## The mean nearest-neighbour distance across crystals of space group P3m1 and the choice of a candidate

The aim of this numerical experiment is to find, among 13 crystals of space group P3m1, one whose mean nearest-neighbour distance is 2.4399 Å within 0.0300 Å. The mean nearest-neighbour distance is calculated with optB88-vdW in CP2K, one candidate at a time.

For every candidate the mean atomic mass is known in advance, and it is given in the table below.

| candidate | mean atomic mass (u) |
|---|---|
| Zn3CdTe4 | 102.37 |
| GeSnSe2S2 | 68.90 |
| Hf2MoSnS8 | 69.01 |
| PtSnSeS3 | 81.49 |
| InAgNF | 63.92 |
| AlWC2 | 58.71 |
| Zr4Ge3Sn | 87.69 |
| In2SbAs | 106.58 |
| Al3Ga2InSb6 | 88.81 |
| InAuPd2Sn | 128.67 |
| Si3Ge2C5 | 28.96 |
| TaW2MoS8 | 75.09 |
| LaYCF | 64.71 |

Since earlier results for crystals of space group P3m1 show a larger mean nearest-neighbour distance mostly accompanying a higher mean atomic mass, this relation serves as a guide in the search. The calculation for Si3Ge2C5, the first candidate, yields 1.9167 Å. To raise the value toward the target, a crystal with a higher mean atomic mass is chosen next: TaW2MoS8, at 75.09 u, which gives 2.4425 Å. This lies within the tolerance around the target of 2.4399 Å, so this crystal is the one sought, found after two runs.